Searching crystals that contain selenium for a target mean nearest-neighbour distance

Which of these 13 crystals that contain selenium has a mean nearest-neighbour distance of 3.0118 Å, within 0.0300 Å? I calculate the mean nearest-neighbour distance one candidate at a time, with PET-MAD-S 1.6 in UPET.

I already have the mean atomic mass for each candidate. It is listed here:

```
candidate,mean atomic mass (u)
Ge4Sn3Te6Se (Cm),106.52
NaYTeSe (R3m),79.62
SnPb4Te2SeS2 (Imm2),134.58
MgCuSe2 (P-6m2),61.45
KTaSe3 (cubic perovskite),91.39
Cd4Hg2Te3Se3 (P3m1),122.54
Pd2Te2SeS (Pm),96.51
ZnCdTeSe (Cm),96.09
Ge5SnTeSe5 (P3m1),83.69
Mg2GaAgSe4 (Pmn2_1),67.76
Ag8SnSe6 (Pmn2_1),97.03
Cu3SeS2 (P3m1),55.62
Be4PbSe4S (Imm2),59.12
```

I rely on a trend seen in earlier results for crystals that contain selenium: a higher mean atomic mass usually means a larger mean nearest-neighbour distance.

First candidate: Ag8SnSe6. Result: 2.5888 Å. Too low a result was obtained, and the next candidate, SnPb4Te2SeS2, was picked for its higher mean atomic mass of 134.58 u. Its result is 3.0250 Å. This crystal meets the target. Done after two runs.